Screening zinc-doped crystals for a target maximum gap near the Fermi level

The goal was to identify which of 11 zinc-doped crystals has a maximum gap near the Fermi level of 0.9 eV to within 0.1 eV. For this purpose, the maximum gap near the Fermi level was calculated with r2SCAN in the unnamed plane-wave code, one candidate after another. The table below lists the distance to the site's neighbours of each candidate, as known from earlier calculations.

| candidate | crystal structure | defect | mean distance to neighbours (Å) |
|---|---|---|---|
| GaAlSb2 | R3m | Zn-doped, cell of 28 atoms | 2.62 |
| MgI2 | – | Zn-doped, sheet, cell of 36 atoms | 2.87 |
| Li2SiO3 | Cmc2_1 | Zn-doped, cell of 36 atoms | 2.18 |
| GaAlAs2 | Cm | Zn-doped, cell of 36 atoms | 2.44 |
| Ga2In6As7P | Pm | Zn-doped, cell of 32 atoms | 2.47 |
| Al5Ga3AsP7 | R3m | Zn-doped, cell of 48 atoms | 2.37 |
| CdHgS2 | Pna2_1 | Zn-doped, cell of 32 atoms | 2.36 |
| Tl3AsSe3 | R3m | Zn-doped, cell of 28 atoms | 2.45 |
| Sr3LiSbO6 | R-3c | Zn-doped, cell of 44 atoms | 2.28 |
| Al2In2AsP3 | Pmm2 | Zn-doped, cell of 32 atoms | 2.40 |
| LuAlGa2O6 | R3 | Zn-doped, cell of 40 atoms | 2.05 |

Since earlier results for zinc-doped crystals show that a smaller maximum gap near the Fermi level is mostly found where the distance to the site's neighbours is larger, the search was directed accordingly.

The search started with Zn-doped Al2In2AsP3, whose maximum gap near the Fermi level comes out as 1.7 eV. The value exceeds the target, and we therefore selected Zn-doped Tl3AsSe3, whose distance to the site's neighbours of 2.45 Å is larger. Its calculation gives 0.9 eV. With agreement within the tolerance, this crystal is the one sought, found after two runs.